Out of 12 crystals of space group Immm, we wanted the one whose longitudinal speed of sound is 4.5 km/s, give or take 0.1 km/s. Each candidate was calculated in turn with PET-OMat-S, using UPET.

Previous calculations provide the volume per atom of all candidates, as follows:

| candidate | volume per atom (Å³) |
|---|---|
| Lu2Se3 | 27.687 |
| Y4InN5 | 14.434 |
| Pt2Os | 15.101 |
| AlCo2Rh | 12.404 |
| Fe2WB4 | 8.316 |
| Cu3BrCl2 | 17.582 |
| Hf3Ti3Cr2N8 | 10.355 |
| La5As4P | 29.305 |
| YSc2N3 | 12.627 |
| CoNi4Si10 | 13.144 |
| Ni2Mo | 12.270 |
| Pd2Pt4Si2Ge | 16.157 |

Among crystals of space group Immm, a larger volume per atom has mostly gone with a lower longitudinal speed of sound in earlier results. I used that to guide the choice.

The search begins with Lu2Se3. Its longitudinal speed of sound is 3.4 km/s. Since the value falls short, the next candidate is Cu3BrCl2, whose volume per atom of 17.582 Å³ is smaller. The result is 3.7 km/s. That is too low, so the next candidate should have a smaller volume per atom: Y4InN5, with a volume per atom of 14.434 Å³. It gives 6.7 km/s. A linear estimate from the last two runs gives a volume per atom of roughly 16.743 Å³. The nearest crystal still available is Pd2Pt4Si2Ge (16.157 Å³), with a result of 4.3 km/s. A straight line through the last two results puts the target at a volume per atom of about 16.013 Å³. Of the crystals left, Pt2Os comes nearest (15.101 Å³), and it gives 4.6 km/s. That does it: Pt2Os gives 4.6 km/s, within range of 4.5 km/s, after five runs in total.